# Matching a desired minimum direct gap within a set of crystals that contain silicon

We wish to identify which of 8 crystals that contain silicon comes within 0.100 eV of a minimum direct gap of 0.586 eV. Each candidate is calculated separately in VASP with r2SCAN.

Before we begin, it is helpful to see the volume per atom of each candidate. The values in the table come from earlier calculations.

| candidate | volume per atom (Å³) |
|---|---|
| ZnCuAgSiSe4 (I-4) | 22.61 |
| Si5Ge7N16 (P1) | 11.55 |
| ZrHf2SiO8 (Cmmm) | 11.26 |
| Si11C (C2) | 18.09 |
| Mg4SiSnO8 (F-43m) | 10.35 |
| Si5Ge (P-3m1) | 20.52 |
| Si5Sn3 (Pm) | 25.25 |
| BaAlSiH (P3m1) | 21.17 |

For crystals that contain silicon, earlier results suggest a simple rule: where the volume per atom is larger, the minimum direct gap is mostly smaller. We let this rule guide the search.

To begin with, we calculate ZrHf2SiO8 and find a minimum direct gap of 3.165 eV.

The result lies above the target. We therefore turn to BaAlSiH, which has a larger volume per atom of 21.17 Å³, and obtain 1.407 eV.

This is too high, so we next choose a crystal with a larger volume per atom: Si5Sn3, whose volume per atom is 25.25 Å³. It gives 0.524 eV.

This crystal therefore meets the target of 0.586 eV, and the search is complete. It took three runs.